**Which of the elemental crystals comes closest to a target Drude plasma energy?**

Calculations with rVV10 in VASP, one candidate at a time, are used to find which of 8 elemental crystals has a Drude plasma energy of 7.5 eV, within 0.1 eV. The table below lists the volume per atom for each candidate, taken from earlier calculations.

| candidate | structure | volume per atom (Å³) |
|---|---|---|
| Na | bcc | 34.74 |
| Au | fcc | 18.67 |
| Rh | fcc | 14.46 |
| Li | fcc | 19.61 |
| Tc | fcc | 14.88 |
| Ir | fcc | 15.06 |
| W | bcc | 16.53 |
| Re | fcc | 15.42 |

Earlier calculations on elemental crystals show that the Drude plasma energy mostly decreases as the volume per atom increases. This rule, which we apply only to elemental crystals, guides the choice.

Our first choice is Rh, which gives 9.6 eV.

Too high. We therefore choose Li, whose volume per atom is larger (19.61 Å³), and find 6.7 eV.

The linear estimate from the last two results is a volume per atom of about 18.19 Å³. We take Au, whose volume per atom of 18.67 Å³ is nearest, and obtain 8.6 eV.

At this point the search stops without a match. From the results so far and the rule that guided the search, the crystal we want should have a volume per atom between 18.67 Å³ and 19.61 Å³, yet none of the untried candidates falls in that range. The closest result came from Li, with 6.7 eV.